## A crystal with a chosen minimum direct gap among crystals of space group Cm

We search 12 crystals of space group Cm for a minimum direct gap of 2.09 eV, within 0.08 eV, calculating one candidate at a time with HSE06@PBE in GPAW 26.7.0. Before these calculations, the crystal structures had been relaxed with rev-vdW-DF2. The candidates and their known mean atomic masses are as follows.

| candidate | mean atomic mass (u) |
|---|---|
| GeSn3S4 | 69.6 |
| AlB3P2N2 | 18.7 |
| AlB5N6 | 13.8 |
| AlB4PN4 | 15.7 |
| BiSbTe2S | 123.6 |
| Ge3Pb5O8 | 86.4 |
| Mo2Te3S | 101.1 |
| MgSn3O4 | 55.6 |
| ZnCdGe2O4 | 48.4 |
| As4Te3S3 | 77.9 |
| GaB5P2N4 | 20.1 |
| GePb7O8 | 103.2 |

Within crystals of space group Cm, earlier results link a higher mean atomic mass to a smaller minimum direct gap in most cases. This points the search to the next candidate.

1. We begin with GaB5P2N4. Its minimum direct gap comes out as 2.43 eV.
2. The last value is too high. A higher mean atomic mass points to ZnCdGe2O4, at 48.4 u, which gives 2.79 eV.
3. Contrary to the expectation from its mean atomic mass, ZnCdGe2O4 is further from the target. We continue with this in mind. To lower the result, we choose As4Te3S3, whose mean atomic mass of 77.9 u is higher. The calculation gives 0.85 eV.
4. Based on a straight line through the last two values, the target lies at a mean atomic mass of approximately 59.0 u. The closest candidate not yet calculated is MgSn3O4, at 55.6 u, and its result is 2.12 eV.

With a value this close to the target of 2.09 eV, this crystal is the answer, found after four runs.